## MgZnCd2S4 (P3m1): adjusting share of Cd replaced by Hg to reach a set lattice parameter c

Goal: a lattice parameter c of 13.209 Å (within 0.001 Å) for MgZnCd2S4 (P3m1), reached by changing the share of Cd replaced by Hg. Calculations were done with PBEsol in VASP 6.6.1. Calculations could be set up at 0, 33.3, 50, 83.3 and 100 % and at no other settings.

The first run, at 100 %, gave 13.212 Å. After the first run at the end of the range gave too high a value, the only settings left were on one side of it. We ran 83.3 % next. The result was 13.209 Å. This was close enough to 13.209 Å, which ended the search after two runs.